At which pressure does the band gap of WMoS4 (P-6m2) reach 1.007 eV, within 0.020 eV? Calculations with G0W0@PBE in ABINIT answer this. The structures used here come from an earlier relaxation with PBE+D3(BJ). The data set covers 0, 2, 4 and 6 GPa and no other settings.

First run: at 0 GPa, 1.261 eV. The first result, from an end setting, was too high. Settings on one side are all that is left. We try 2 GPa next. The result is 1.129 eV. Drawing a straight line through the last two results puts the target near 3.8 GPa. The closest setting we can use is 4 GPa. The result is 1.004 eV. That is within the tolerance. In total the search took three runs.